Using PBEsol in GPAW, we searched for the pressure at which Sc2PCl (Fmmm) has a lattice parameter a of 6.95 Å, within 0.01 Å. Only 0, 3, 6 and 9 GPa are available as settings for the runs.

Starting at 3 GPa, we obtain 6.90 Å.

It is known that pressure usually shortens the lattice parameters. The result so far was too low, so the next setting was 0 GPa. This gave 6.95 Å. The result is close enough to 6.95 Å, so no further runs were needed.